Aim of these runs: find the strain along [100] under uniaxial stress at which the band gap of AlGa2InAs4 (Pm) comes to 0.245 eV within 0.007 eV. Method: PBEsol, program: GPAW. Runs are possible at -1.5, -0.75, 0 and +0.75 % only, so I have to work with those points.

The first setting I try is -1.5 %. Result: 0.294 eV. Result of the first run too high, and that run used the extreme setting at its end of the range. So I can only move one way. -0.75 % gives 0.246 eV. This is close enough to 0.245 eV, and the search ends.